Ba2SnO4 (I4/mmm): setting the band gap by varying the biaxial strain in the (001) plane

The aim is to find the biaxial strain in the (001) plane that brings the band gap of Ba2SnO4 (I4/mmm) to 3.208 eV, with a tolerance of 0.020 eV. Runs were done with r2SCAN in VASP 6.6.1. Geometries were taken from a previous relaxation with PBEsol. Apart from -1.5, 0, +1.5 and +3 %, no settings are accessible to the runs.

At 0 %, a value of 3.347 eV is obtained. As the result is too high and the direction is not yet clear from one point, +3 % was tried as well. This gives 3.085 eV. A linear estimate from the last two runs puts the target at about +1.6 %. The closest setting available, +1.5 %, was used and gives 3.212 eV. With this, the tolerance is satisfied and the search was stopped.